Screening of films with (110) faces for electron affinity

Calculations with HSE06@PBE in GPAW 26.7.0, made for one candidate at a time, are used to identify which of 13 films with (110) faces has an electron affinity of 4.12 eV, within 0.10 eV. The crystal structures were relaxed beforehand with PBEsol. For each candidate, the band gap is known from earlier calculations and is given here.

```
candidate,crystal structure,film,band gap (eV)
Zn3Se2S(110),–,"12 Å, S at the surface",2.7
CsF(110),rock salt,8.4 Å,6.2
Na3Ag2I5(110),–,"11 Å, Ag at the surface",2.8
LiCl(110),rock salt,9.0 Å,6.3
CsSrCl3(110),Cmcm,8.3 Å,6.1
BeSnP2(110),–,"10 Å, P at the surface",1.1
InAgS2(110),I-42d,6.2 Å,2.5
PtI2(110),P2_1/c,10.3 Å,1.0
ZnSnP2(110),I-42d,7.9 Å,1.3
Cs2RbI3(110),I4/mmm,3.8 Å,4.7
GeSnO4(110),I4_1md,4.6 Å,3.7
ZnS(110),zinc blende,11.4 Å,3.6
BaS(110),–,"11 Å, Ba at the surface",2.6
```

Among films with (110) faces, a larger band gap has mostly gone with a smaller electron affinity in earlier results. The choice of candidate follows this. As a starting point, Cs2RbI3(110) is calculated, giving an electron affinity of 1.33 eV. Because the last result is too low, BeSnP2(110) is chosen next for its smaller band gap, 1.1 eV. It yields 4.56 eV. The last two results, on a straight line, point to a band gap near 1.6 eV. Among the candidates not yet calculated, ZnSnP2(110) (1.3 eV) lies nearest and gives 4.28 eV. Since the result exceeds the target, the next candidate is InAgS2(110), with a larger band gap of 2.5 eV. Its result is 4.05 eV. The result matches the target of 4.12 eV within the tolerance, so this is the crystal that was looked for.